We want the pressure that brings the lattice parameter c of KLaTiO4 (P4/nmm) to 13.340 Å, allowing 0.030 Å either way. Calculations with PBEsol in VASP 6.6.1 settle this. Calculations are only available at the following settings: 0, 2.5, 5 and 7.5 GPa.

The first run, at 0 GPa, gives 13.416 Å. The value so far is too high. Since pressure usually shortens the lattice parameters, the next setting to try is 5 GPa, which gave 13.153 Å. Drawing a straight line through the last two results puts the target at about 1.4 GPa. We run at 2.5 GPa, the closest setting available, and get 13.269 Å. The target of 13.340 Å lies between the results for 0 GPa and 2.5 GPa, which are neighbouring settings, but neither is within the tolerance. The closer one is 2.5 GPa, with 13.269 Å. A straight line between the two results reaches the target at about 1.3 GPa.